### How the biaxial strain in the (001) plane controls the volume per atom of ZnCd3O4 (P-43m)

The task is to find the biaxial strain in the (001) plane at which ZnCd3O4 (P-43m) has a volume per atom of 15.66 Å³, to within 0.01 Å³, using calculations with PBE in the unnamed plane-wave code. The calculations in this exercise can only be run at the following settings: -1, -0.5, 0, +0.5 and +1 %.

A first run at 0 % gives a value of 15.62 Å³. Our current result is too low, and we know that stretching a crystal usually gives it more volume. This tells us which side of the range to search, and the next run, with +0.5 %, gives 15.64 Å³. The linear estimate based on the last two runs is about +1.00 %. Since +1 % is the nearest setting we have, we run there and find 15.67 Å³. This lies within the tolerance of the target, so the search ends here.